Crystals that contain bismuth: a search on volume per atom

This page tracks a search among 12 crystals that contain bismuth. The goal is a volume per atom of 31.131 Å³, give or take 0.900 Å³. Candidates are calculated one by one with optPBE-vdW in VASP. The table below gives the known mean atomic mass of each candidate.

<table>
<tr><th>candidate</th><th>mean atomic mass (u)</th></tr>
<tr><td>La2BiTe (I4_1/amd)</td><td>153.60</td></tr>
<tr><td>NbBiO4 (P2/c)</td><td>60.98</td></tr>
<tr><td>La2BiN (P4/nmm)</td><td>125.20</td></tr>
<tr><td>Sr2ScBiO6 (R-3)</td><td>52.52</td></tr>
<tr><td>Ba2ScBiO6 (R-3)</td><td>62.46</td></tr>
<tr><td>TaBiO4 (P2/c)</td><td>75.65</td></tr>
<tr><td>TaNbBi2O8 (P2)</td><td>68.32</td></tr>
<tr><td>ScGe2BiS5 (R3m)</td><td>62.17</td></tr>
<tr><td>ZnInBiTe (R3m)</td><td>129.19</td></tr>
<tr><td>Zn2SiSnBi4 (I-4)</td><td>139.18</td></tr>
<tr><td>GeBi2Te4 (R-3m)</td><td>143.00</td></tr>
<tr><td>ScGe2BiSe5 (R3m)</td><td>88.23</td></tr>
</table>

The choice is guided by earlier results for crystals that contain bismuth. They show that a higher mean atomic mass mostly comes with a larger volume per atom.

1. We start with ScGe2BiS5. The result is 23.952 Å³.
2. The result is below the target. The next candidate should have a higher mean atomic mass. We take ScGe2BiSe5, whose mean atomic mass is 88.23 u, and get 26.817 Å³.
3. A straight line through the last two results puts the target at a mean atomic mass of about 127.47 u. Of the remaining candidates, ZnInBiTe comes nearest (129.19 u). It gives 35.483 Å³.
4. Since the value is too high, we look for a lower mean atomic mass. La2BiN has 125.20 u. It gives 28.127 Å³.

After four runs, the search ends without a match. The results point to a mean atomic mass between 125.20 u and 129.19 u for the wanted crystal. No candidate left to try has a mean atomic mass in that window. The nearest value came from La2BiN, with 28.127 Å³.